Question: at which shear strain ε_xy does the shortest interatomic distance of GaSb (zinc blende) reach 2.606 Å, within 0.001 Å? Answered with LDA calculations in the unnamed code. Calculations can be done at 0, +0.29, +0.57, +0.86, +1.14, +1.43, +1.71 and +2 % only.

First run at 0 %: 2.619 Å. With the first run at one end of the range and its value too high, there is only one direction left to search. +1.14 % comes next and yields 2.611 Å. Not far enough yet. +1.71 %, further on, yields 2.608 Å. A straight line through the last two runs reaches the target at about +2.09 %. Nearest available setting: +2 %, giving 2.606 Å. This is within the tolerance, so the search ends.